### A worked example: setting the minimum direct gap of BaTe2 (I4/mcm) through the biaxial strain in the (001) plane

Here the aim is to adjust the biaxial strain in the (001) plane until the minimum direct gap of BaTe2 (I4/mcm) comes within 0.006 eV of 1.138 eV. Each run is a calculation with PBEsol in VASP 6.6.1. The calculations can be carried out only at the following settings: -1, 0, +1 and +2 %.

A first calculation is made at 0 %. The result is 1.116 eV.
So far the result is too low. To find out which direction raises it, we try +2 % and obtain 1.149 eV.
Assuming a straight line through the two most recent points, we expect the target at about +1.3 %. The run at +1 %, the nearest available setting, gives 1.134 eV.
The value agrees with the target of 1.138 eV within the tolerance, which concludes the search after three runs.